Tuning the change in volume per atom of TlPbI2Br (Pmmm) by pressure

Question: at which pressure does the change in volume per atom of TlPbI2Br (Pmmm) reach -7.0 %, within 0.3 %? Answered by calculations with r2SCAN in GPAW. Runs can be made only at 0.5, 1, 1.5 and 2 GPa.

Starting at 1 GPa: -5.1 %. The result exceeds the target. To find the direction, a second run is made at 2 GPa, giving -9.0 %. The last two runs, joined by a straight line, put the target near 1.49 GPa. Run at 1.5 GPa, the closest available: -7.1 %. That meets the target: 1.5 GPa, with -7.1 %, after three runs.